Target: elastic constant C11 of 20 GPa ± 1 GPa among 11 crystals that contain caesium. Candidates are calculated one by one with PET-MAD-S 1.6 in UPET.

Each candidate's mean nearest-neighbour distance is already known from earlier calculations, as listed below.

\begin{tabular}{lrr}
\hline
candidate & structure & mean nearest-neighbour distance (Å) \\
\hline
CsNaF2 & P4/mmm & 2.794 \\
Cs2NaAlCl6 & Fm-3m & 2.652 \\
CsKClF & P4/mmm & 2.989 \\
Cs2Rb2PCl & R-3m & 3.442 \\
Cs2SBrF6 & Fm-3m & 2.204 \\
CsRbCl2 & R-3m & 3.365 \\
Cs3RbBr4 & Im-3m & 3.712 \\
Cs2IF & P4/mbm & 3.159 \\
Cs2Rb2PI & R-3m & 3.536 \\
CsKHfF6 & P3m1 & 2.205 \\
CsRbHfF6 & P3m1 & 2.227 \\
\hline
\end{tabular}

The choice of candidates follows a trend seen earlier for crystals that contain caesium. Those with a larger mean nearest-neighbour distance mostly have a lower elastic constant C11. First candidate: Cs2Rb2PI, elastic constant C11 13 GPa. Too low. Cs2IF, whose mean nearest-neighbour distance is 3.159 Å, is smaller in mean nearest-neighbour distance and gives 20 GPa. This crystal matches the target within the tolerance, which ends the search after two runs.